For NiAuSn2 (P-6m2), which biaxial strain in the (0001) plane brings the mean nearest-neighbour distance to 2.619 Å, within 0.001 Å? Each trial is an AM05 calculation in SIESTA. The available settings are -3.6, -2.4, -1.2 and 0 %. There are no runs at any other setting.

First run, at 0 %: 2.600 Å. We started at one end of the settings and landed too low. So the search continues on the only side left, with -1.2 %, giving 2.604 Å. That moved toward the target without reaching it. The next run, further on at -3.6 %, gives 2.619 Å. That meets the target of 2.619 Å within the tolerance, which ends the search.